This entry searches 10 point defects in crystals that contain germanium for a maximum gap near the Fermi level of 1.9 eV. A deviation of 0.1 eV is accepted. Each candidate is calculated in turn with PBE in the unnamed code. The table below lists one value per candidate. That value is the distance to the site's neighbours, taken from earlier calculations.

```
candidate,crystal structure,defect,mean distance to neighbours (Å)
Ge2SiN4,Pm,25% Sb,2.0771
SiGeO4,Cmmm,"B-doped, cell of 48 atoms",1.9870
InGeBiTe4,–,"Zr-doped, sheet, cell of 28 atoms",2.9523
Li2GeO3,Cmc2_1,"N-doped, cell of 36 atoms",1.9897
SiGe2Sn3C6,Cm,"Ga-doped, cell of 36 atoms",2.1090
Y2Ge2O7,Fd-3m,"Al-doped, cell of 44 atoms",1.9408
Si3Ge2,C2/m,"In-doped, cell of 40 atoms",2.5763
SiGe2Sn3N8,Pm,"Sb-doped, cell of 42 atoms",2.0522
Si3Ge5,P3m1,"Ga-doped, cell of 72 atoms",2.4346
NaGe2N3,Cmc2_1,"O-doped, cell of 36 atoms",1.8953
```

The choice of candidate follows a rule for point defects in crystals that contain germanium. In earlier results, a larger distance to the site's neighbours mostly came with a smaller maximum gap near the Fermi level.

1. For Sb-doped SiGe2Sn3N8, the first candidate, the maximum gap near the Fermi level is 0.6 eV.
2. The result falls short. Next comes O-doped NaGe2N3, with a smaller distance to the site's neighbours of 1.8953 Å. The calculation gives 1.9 eV.

This is the crystal sought. The search stops after two runs.